### Searching germanium-doped crystals for a target substitution energy

Our task is to find, among 11 germanium-doped crystals, a crystal with a substitution energy of 0.9 eV, within 0.2 eV. Each candidate gets its own PBEsol calculation in VASP 6.6.1.

We know the change in volume per atom of every candidate from earlier calculations. The table shows them.

```
candidate	crystal structure	defect	change in volume (%)
Hg2AsI	R3m	Ge-doped, cell of 28 atoms	-0.04
CoNiSi4	P4/mmm	Ge-doped, −1% biaxial strain in the (001) plane, cell of 24 atoms	0.69
ZnSnO3	R-3	Ge-doped, cell of 40 atoms	-1.54
CaLaAlO4	I4mm	Ge-doped, cell of 35 atoms	0.53
ScAlO3	R32	Ge-doped, cell of 40 atoms	1.58
AlGa2InP4	P-42m	Ge-doped, cell of 32 atoms	0.72
LaBiO3	R3c	Ge-doped, cell of 30 atoms	-2.97
Hf4CN3	Pm-3m	Ge-doped, cell of 32 atoms	3.68
YAl2	cubic Laves	Ge-doped, cell of 24 atoms	-0.51
NiPt4Mo2Si5	Pm	Ge-doped, cell of 24 atoms	0.62
AlGaAg2O4	P-3m1	Ge-doped, cell of 32 atoms	0.97
```

For germanium-doped crystals, earlier results tell us something useful: when the change in volume per atom is larger, the substitution energy is mostly higher too. So we let the change in volume per atom steer the search.

First up is Ge-doped CaLaAlO4. It comes out at 5.4 eV.

That is too high, so we pick a crystal with a smaller change in volume per atom: Ge-doped LaBiO3, at −2.97 %, which gives 0.9 eV.

That is the one we want, so we stop the search after two runs.